At which biaxial strain in the (010) plane does Li2CdSnS4 (Pmn2_1) attain a volume per atom of 23.557 Å³, within 0.050 Å³? r2SCAN calculations in VASP address this. The accessible settings are limited to -1.5, 0, +1.5 and +3 %.

We start at +1.5 % and obtain 23.144 Å³.

Because stretching a crystal usually gives it more volume, a result that is too low points to +3 % as the next setting. This run gives 23.524 Å³. This lies within the tolerance of the target, so the search ends after two runs.